For SiO2 (rutile), the pressure is adjusted until the minimum direct gap comes to 5.85 eV, within 0.02 eV. The minimum direct gap is calculated with LDA in CP2K. Runs are available only at 0, 2, 4 and 8 GPa.

The first setting is 0 GPa. It gives 5.68 eV. The starting setting was the most extreme one available. Its value fell short of the target. Settings on the far side do not exist, so the search moved the other way. With 4 GPa, the value is 5.89 eV.

The target lies between the results at 0 GPa and 4 GPa. The next run is at 2 GPa, between them. It gives 5.79 eV. The settings 2 GPa and 4 GPa are neighbours. The target of 5.85 eV lies between their results. Neither result is within the tolerance. The closer one is 4 GPa, with 5.89 eV. A straight line between the two results reaches the target at about 3.2 GPa.